To see at which pressure K3NaS2O8 (P-3m1) attains a change in volume per atom of −13.133 %, within 0.500 %, we run a sequence of calculations with PBE in SIESTA. The calculations are limited to a fixed set of settings, namely 2.5, 5, 7.5 and 10 GPa, and no values in between are available.

We begin at 2.5 GPa and obtain −5.920 %. With the first run at one end of the range and its value too high, there is only one direction left to search. 5 GPa comes next and yields −10.152 %. From a linear estimate based on the last two runs, the target should lie near 6.8 GPa. The run at 7.5 GPa, as close as the settings allow, gives −13.480 %. This result is within the tolerance, so the search is finished.